### Screening crystals that contain tin for a given bulk modulus

We search 11 crystals that contain tin for a bulk modulus of 174.63 GPa, within 6.00 GPa. Each candidate is calculated in turn with PBE in the unnamed code. For each candidate, the mean nearest-neighbour distance is known from earlier work. The table collects these results.

```
candidate   structure  mean nearest-neighbour distance (Å)
Si2SnC5          P3m1                                 1.75
MgSnPb4Te6      P-3m1                                 3.20
Si5Sn2C            Cm                                 2.20
HfSi2SnO8       I-4m2                                 1.72
GeSn14C         F-43m                                 2.64
Zn2SiSnO6          R3                                 1.88
Si7Sn           P-43m                                 2.41
Li2MgSn        P4/mmm                                 2.94
SiGe4SnN8         R3m                                 1.92
GeSn2N4         I-42d                                 1.93
SnPb2Te2Se      P-3m1                                 3.16
```

In earlier results for crystals that contain tin, the mean nearest-neighbour distance and the bulk modulus mostly move in opposite directions. A larger mean nearest-neighbour distance thus points to a lower bulk modulus. This guides the choice.

The search begins with Zn2SiSnO6, which gives a bulk modulus of 123.06 GPa.

Too low. The next candidate should have a smaller mean nearest-neighbour distance. HfSi2SnO8, at 1.72 Å, gives 195.10 GPa.

The last two results define a straight line. It meets the target at a mean nearest-neighbour distance of about 1.77 Å. Si2SnC5, at 1.75 Å, is nearest among those left. It yields 177.04 GPa.

This meets the target of 174.63 GPa, so the search ends here.